The question is which pressure brings the elastic constant C13 of BPO4 (I-4) to 54 GPa, within 4 GPa. Each run uses PBEsol in Quantum ESPRESSO. Available settings for runs: 0, 4, 8 and 16 GPa, and none in between.

Starting at 0 GPa gives 44 GPa. The first run sat at the edge of the settings and fell short. Only one side is left to try. 8 GPa comes next and yields 83 GPa.

One side of the target is at 0 GPa, the other at 8 GPa. The run at 4 GPa, between them, gives 63 GPa. No setting meets the target of 54 GPa. It lies between the results of the neighbouring settings 0 GPa and 4 GPa, but neither is within tolerance. The closest is 4 GPa, at 63 GPa. A straight line between the two results reaches the target at about 2.1 GPa.